At which shear strain between [100] and [001] does the mean nearest-neighbour distance of Bi2SeO2 (I4/mmm) reach 2.4629 Å, within 0.0020 Å? Calculations with LDA in CP2K answer this. Runs are available only at 0, +1.5, +3 and +4.5 %.

The first run, at 0 %, gives 2.5012 Å. With the first run at an extreme setting and its value too high, the search can only continue to one side. +3 % gives 2.4747 Å. A linear estimate from the last two runs puts the target at about +4.3 %, so we run the closest setting, +4.5 %, and get 2.4620 Å. That matches 2.4629 Å within tolerance, so the search stops here, after three runs.